Sheets that contain tantalum: selection by work function

The aim is to find, among 12 sheets that contain tantalum, one with a work function of 6.016 eV to within 0.060 eV. Candidates are calculated one after another using r2SCAN+D3(BJ) in VASP 6.6.1.

The following table lists the mean nearest-neighbour distance of each candidate, known from earlier calculations.

```json
[
  {"candidate": "TaWS4", "form": "2 layers", "mean nearest-neighbour distance (Å)": 2.42},
  {"candidate": "TaMoSe2S2", "form": "2 layers", "mean nearest-neighbour distance (Å)": 2.47},
  {"candidate": "TaPtTe5", "form": "2 layers", "mean nearest-neighbour distance (Å)": 2.72},
  {"candidate": "TaMoS4", "form": "2 layers", "mean nearest-neighbour distance (Å)": 2.42},
  {"candidate": "TaIrTe4", "form": "2 layers", "mean nearest-neighbour distance (Å)": 2.69},
  {"candidate": "HfTaTe4", "form": "4 layers", "mean nearest-neighbour distance (Å)": 2.82},
  {"candidate": "TaSe2", "form": "single layer", "mean nearest-neighbour distance (Å)": 2.59},
  {"candidate": "TaS2", "form": "parallel, S over Ta", "mean nearest-neighbour distance (Å)": 2.47},
  {"candidate": "TaSnS4", "form": "2 layers", "mean nearest-neighbour distance (Å)": 2.48},
  {"candidate": "TaMoSe4", "form": "single layer", "mean nearest-neighbour distance (Å)": 2.55},
  {"candidate": "TaTe2", "form": "2 layers", "mean nearest-neighbour distance (Å)": 2.74},
  {"candidate": "HfTaTe2S2", "form": "3 layers", "mean nearest-neighbour distance (Å)": 2.59}
]
```

Guided by earlier results for sheets that contain tantalum, in which a larger mean nearest-neighbour distance mostly came with a smaller work function, the search picks its candidates accordingly.

The search starts with HfTaTe4, whose work function is found to be 4.572 eV. Too low a result leads to TaSnS4, a candidate with a smaller mean nearest-neighbour distance (2.48 Å). The calculation gives 5.540 eV. The value is below the target. Moving to a smaller mean nearest-neighbour distance, the search turns to TaWS4 (2.42 Å), which gives 6.002 eV. That crystal meets the target of 6.016 eV, and the search stops here.